The volume per atom of MgZr2O5 (Cmcm) depends on the biaxial strain in the (001) plane. Runs with MACE-MPA-0 in MACE are used to find where it comes to 14.055 Å³, within 0.030 Å³. Runs can only be done at -1.5, -0.75, 0, +0.75 and +1.5 %. Nothing in between is available.

Starting at +1.5 %, the calculation returns 14.329 Å³.
We know that stretching a crystal usually gives it more volume. With the value so far too high, the next setting to try is +0.75 %. It gives 14.188 Å³.
The linear estimate from the last two runs puts the target near +0.04 %. We run at 0 %, the closest setting, and obtain 14.051 Å³.
This lies within the tolerance, and the search ends.